## A crystal with the chosen band gap among crystals that contain arsenic

Of 12 crystals that contain arsenic, I want the one whose band gap is 0.925 eV, within 0.040 eV. Calculations with HSE06@PBE in GPAW 26.7.0 are done for one candidate at a time. Structural relaxation was done beforehand with PBEsol. Here is the mean atomic mass of each candidate, known beforehand.

| candidate | structure | mean atomic mass (u) |
|---|---|---|
| NaAsSe2 | Cm | 64 |
| Ga5InAs6 | R3 | 76 |
| Mg4ZnCdAs4 | Pm | 57 |
| GaInAsP | Pmn2_1 | 73 |
| Al4AsP3 | P-4m2 | 34 |
| Al2BAs3 | Imm2 | 48 |
| AlGa3SbAs3 | Pmm2 | 73 |
| Al6SbAs3P2 | P31m | 48 |
| Al2Ga2SbAs3 | C2 | 67 |
| B3SbAsP | P3m1 | 43 |
| Ga5InAs2P4 | Cm | 61 |
| Al3Sb2As | P3m1 | 67 |

For crystals that contain arsenic, earlier results suggest that a higher mean atomic mass mostly goes with a smaller band gap, and the choice of candidates follows this. Starting with Al2Ga2SbAs3, the band gap is 1.474 eV. Above target. The next choice is Ga5InAs6, with a higher mean atomic mass of 76 u, giving 0.927 eV. So this is the crystal that fits the target of 0.925 eV. The search ends after two runs.